The aim is to find, among 13 crystals that contain sodium, one with a density of 4.893 g/cm³ within 0.200 g/cm³. Candidates are calculated one at a time with LDA in SIESTA 5.4.2.

Each candidate's mean atomic mass is known beforehand and given in the table.

```
candidate,structure,mean atomic mass (u)
Na2Cd2TeC,Pmm2,68
RbNaPb2Br6,P4/mmm,100
Na2Li2SeS,R3m,28
Na2LiRh3O6,C2/m,38
NaMgF3,cubic perovskite,21
NaMgSb,P4/nmm,56
NaBiSe2,P4/mmm,97
NaAlS2,I-42d,29
NaGaSe2,I-42d,63
NaN3,R-3m,16
NaGa2AgSe4,I-4,73
NaLiSe,half-Heusler,36
NaCuO,I4/mmm,34
```

Earlier results for crystals that contain sodium show that those with a higher mean atomic mass mostly have a higher density. This guides the choice of candidates. Starting with NaBiSe2, the result is 6.447 g/cm³. Since the result is too high, Na2Cd2TeC is chosen next for its lower mean atomic mass of 68 u. The result is 4.876 g/cm³. This crystal fulfils the requirement. No further candidates are examined.